Question: which of 14 crystals that contain carbon has a Young's modulus of 520 GPa, within 20 GPa? The Young's modulus is calculated for one candidate at a time, with PBEsol in the unnamed plane-wave code.

From previous calculations, the formation energy of each candidate is listed below.

```
candidate  structure  formation energy (eV/atom)
Si4SnC5          I-4                     −0.0369
ZrV2C3        I4/mmm                     −0.4741
Ge3C5          P-43m                      0.6661
ZrAlC2          R-3m                     −0.0815
Zr3C2          P-3m1                     −0.8016
Ge3Pb2C         P3m1                      0.6048
VWCS             R3m                     −0.4349
ZrHf2C2N       P-3m1                     −1.3272
TiTaVC3         I4mm                     −0.7059
TiVMoC2          R3m                     −0.5494
Ti2VC2N         I4mm                     −1.1224
ZrAl2W3C2       P3m1                     −0.2258
Ta2GaC           R3m                     −0.5897
Ge2Pb3C         P3m1                      0.8136
```

For crystals that contain carbon, earlier results link a higher formation energy with a lower Young's modulus in most cases. Candidates are picked with this in mind.

1. Run 1 is ZrAl2W3C2. Result: 302 GPa.
2. The result is below target. Next comes Ti2VC2N, whose formation energy is lower at −1.1224 eV/atom, and it gives 513 GPa.

This is the crystal that was looked for, so the search stops here.